## Screening films that contain chromium for a given maximum atomic spin moment

This section searches 9 films that contain chromium for a maximum atomic spin moment of 2.110 μB, with a tolerance of 0.040 μB. The maximum atomic spin moment of each candidate is computed in turn with GPAW 26.7.0 at the PBEsol level.

Earlier calculations provide the mean nearest-neighbour distance for all candidates, as listed below.

```
candidate        crystal structure                    film  mean nearest-neighbour distance (Å)
NaCrSe2(11-20)                R-3m                   3.7 Å                               2.5192
TiCrSe2(11-20)               P-3m1                   3.6 Å                               2.4839
Cr2AlB2(100)                  Cmmm                   4.4 Å                               1.9971
HfTiCrN3(010)                 Imm2                   6.5 Å                               2.0764
Mn3CrTe4(10-10)              P-3m1                   7.1 Å                               2.7161
CrPtBiSb(10-10)                  –  7 Å, Bi at the surface                               2.6989
KCrS2(11-20)                  R-3m                   5.4 Å                               2.4691
CrO2(100)                 P4_2/mnm                  11.0 Å                               1.8407
CrFeTe2(10-10)               P-3m1                  13.9 Å                               2.5757
```

Among films that contain chromium, a larger mean nearest-neighbour distance has mostly gone together with a larger maximum atomic spin moment in earlier results, and the choice was made accordingly.

For the first candidate, NaCrSe2(11-20), the result is 2.766 μB. The result is too high, so a crystal with a smaller mean nearest-neighbour distance is chosen next: HfTiCrN3(010), with 2.0764 Å. It gives 2.559 μB. The value is above the target, and CrO2(100), with a smaller mean nearest-neighbour distance of 1.8407 Å, is tried next. It gives 2.115 μB. Since the result agrees with 2.110 μB, this crystal is the one that was looked for.